Here I determine, with PBEsol calculations in VASP, the share of O replaced by S at which La2TeO2 (I4/mmm) has a density of 6.12 g/cm³ within 0.08 g/cm³. Runs were possible only at 0, 25, 50, 75 and 100 %, so the answer is limited to these settings.

Starting at 50 %, I get 5.89 g/cm³. This is below the target, and one run does not show which way to move. A second run at 0 % gives 6.73 g/cm³.

From a straight line through the last two points, the target should lie at about 36 %. The closest setting I can use is 25 %, and it gives 6.29 g/cm³. Between 25 % and 50 % there is no further setting to try, and the target of 6.12 g/cm³ lies between their results. Neither result is within the tolerance, so I report the closer one, 25 %, with 6.29 g/cm³. Linear interpolation suggests the target would be reached at about 36 %.